## WMoSeS3 (P3m1): finding the strain along [0001] under uniaxial stress that gives the wanted minimum optical phonon frequency

Here the goal is a minimum optical phonon frequency of 40.1 cm⁻¹ for WMoSeS3 (P3m1), within 0.6 cm⁻¹, and the setting to vary is strain along [0001] under uniaxial stress. All runs use PBE+D3(BJ) in VASP 6.6.1. Keep in mind that calculations could only be done for -4.5, -3, -1.5 and 0 %.

At -1.5 %, the first calculation comes out at 36.8 cm⁻¹. To see which way to go from a value that is too low, a second run at -4.5 % is needed. It gives 44.2 cm⁻¹. Based on a straight line through the previous two runs, about -2.8 % should do it. Running at -3 %, the nearest option, gives 40.4 cm⁻¹. Close enough: the result is within tolerance, and three runs were needed in total.